## Which of the crystals of space group P-3m1 has the wanted shear modulus

This search looks among 10 crystals of space group P-3m1 for one with a shear modulus of 21 GPa, within 3 GPa. Candidates are calculated one by one with PBEsol in VASP. The mean nearest-neighbour distance of every candidate is known from earlier calculations. We list them below.

| candidate | mean nearest-neighbour distance (Å) |
|---|---|
| K2AgBr3 | 3.06 |
| BaSi2 | 2.70 |
| SrGa2H2 | 1.86 |
| Zr2CN4 | 1.73 |
| Al3Cu2 | 2.46 |
| Y3CuAu2 | 2.99 |
| VWC2 | 2.13 |
| La2S3 | 2.85 |
| Al2InF9 | 1.83 |
| Nb4Ru2CN | 2.30 |

Earlier results for crystals of space group P-3m1 show a trend. Those with a larger mean nearest-neighbour distance mostly have a lower shear modulus. We use this to guide the choice.

For Al3Cu2, the first candidate, the calculated shear modulus is 50 GPa.

This is too high, so the next candidate has a larger mean nearest-neighbour distance: La2S3, with 2.85 Å. It gives 22 GPa.

The value fits the target within the tolerance. The search ends after two runs.